Which of 10 crystals of space group I-4m2 that contain silicon has an elastic constant C33 of 383 GPa, within 10 GPa? The elastic constant C33 was calculated for one candidate at a time with r2SCAN in the unnamed plane-wave code.

Earlier calculations provide the formation energy for every candidate, as given in the following table.

| candidate | formation energy (eV/atom) |
|---|---|
| HfPtRuSi2 | -0.833 |
| LaNbSi2O8 | -3.018 |
| TiPtRuSi2 | -0.676 |
| LaNbSiGeO8 | -2.730 |
| Si4SnC5 | -0.065 |
| ZrPtRuSi2 | -0.927 |
| HfSi2SnO8 | -2.878 |
| PdSiGe | 0.110 |
| Si4Ge5Sn | 0.052 |
| Si2Ge3Sn | 0.062 |

Among crystals of space group I-4m2 that contain silicon, a higher formation energy has in earlier results mostly gone together with a lower elastic constant C33, and the search makes use of this. For LaNbSi2O8, the first candidate, the calculated elastic constant C33 is 450 GPa. The next candidate is LaNbSiGeO8, selected for its higher formation energy of -2.730 eV/atom, since the previous value was too high. Its result is 390 GPa. This crystal meets the target within the tolerance and is the one sought.